The task here is to find the share of Ge replaced by Sn at which SiGe3 (R3m) has a volume per atom of 25.5 Å³, allowing 0.5 Å³ either way. The calculations use SevenNet-l3i5 in SevenNet 0.13.0. The settings at which I am able to carry out runs are 0, 33.3, 66.7, 83.3 and 100 %.

The first run, at 66.7 %, gives 28.1 Å³. That is too high, and a single run does not tell me which way to go, so I make a second run at 100 %. It gives 31.8 Å³. The linear estimate from the last two runs puts the target at about 43 %. The nearest setting I can use is 33.3 %, and there I get 25.4 Å³. The result is close enough to the target, so I end the search after three runs.